We looked for the biaxial strain in the (001) plane that brings the mean nearest-neighbour distance of Ta2AsP (Imm2) to 2.547 Å, with a tolerance of 0.001 Å, using PBE in GPAW 26.7.0. The runs were limited to -2.25, -1.5, -0.75 and 0 %, so no other settings were available to us.

At 0 %, the result is 2.561 Å. Since stretching a crystal usually moves its atoms apart and our value was too high, it made sense to try -1.5 % next. That run gave 2.547 Å. That is within the tolerance, so the search stops here.